Calculations with SevenNet-0 in SevenNet are used to find the share of Zn replaced by Cd at which the lattice parameter c of MgZn2O3 (Cm) is 8.15 Å, within 0.03 Å. Only the settings 0, 25, 50, 75 and 100 % are accessible to the calculations.

The search begins at 25 %, where the value is 7.89 Å. The first result lies below the target, but the direction in which to proceed cannot be inferred from one run. At 50 %, the value is 8.00 Å. The straight line through the two most recent results meets the target at roughly 84 %. At 75 %, the nearest setting that can be used, the calculation gives 8.13 Å. This value meets the target of 8.15 Å within the tolerance, and no further run is needed.